Goal: a band gap of 5.786 eV for Li3BrCl2 (Immm), within 0.060 eV, by tuning the share of Li replaced by Na. Calculations: r2SCAN+D3(BJ) in VASP. I used structures relaxed beforehand with PBEsol. The settings open to me are 0, 16.7, 50, 83.3 and 100 %, and nothing else.

First setting tried: 100 %. Result: 5.373 eV. My starting point was already at the end of the range, and the result there was too low. That leaves only one direction to go, so the next run was 83.3 %, which gave 5.478 eV. By a straight line through the last two results, the target lies at about 34 %. I ran the nearest setting, 50 %, and got 5.820 eV. That matches 5.786 eV within tolerance. Done.